## Minimum direct gap among crystals that contain arsenic

Among 13 crystals that contain arsenic, the target is a minimum direct gap of 4.2 eV to within 0.1 eV. Calculations use PBE in CP2K and treat one candidate at a time. Earlier calculations already provide the formation energy for each candidate. These values are:

| candidate | structure | formation energy (eV/atom) |
|---|---|---|
| Al3Ga2Sb2As3 | Cm | -0.3170 |
| K6NbAsSe8 | R3 | -0.9749 |
| RuOsAs4 | P2/m | -0.2437 |
| Al4AsP3 | P-4m2 | -0.6169 |
| AlGa3AsP3 | Amm2 | -0.4653 |
| ScGaInAs3 | P3m1 | -0.4352 |
| TiCoAs | half-Heusler | -0.8048 |
| Al2InSbAs2 | I-4m2 | -0.2766 |
| Al4SbAs3 | I-42m | -0.4115 |
| B3BiSbAs | P3m1 | 0.5128 |
| CdAs2 | Pna2_1 | -0.0944 |
| PbAs2O6 | P-31m | -1.1418 |
| AlAsO4 | I-4 | -1.8536 |

The search draws on a trend seen earlier for crystals that contain arsenic: a higher formation energy mostly comes with a smaller minimum direct gap.

The first candidate is B3BiSbAs, with a minimum direct gap of 0.4 eV. To bring the value up, PbAs2O6 is chosen for its lower formation energy of -1.1418 eV/atom. It yields 2.4 eV. Too low. Next is AlAsO4, whose formation energy is lower at -1.8536 eV/atom. Result: 4.2 eV. With this result the crystal in question is found, after three runs.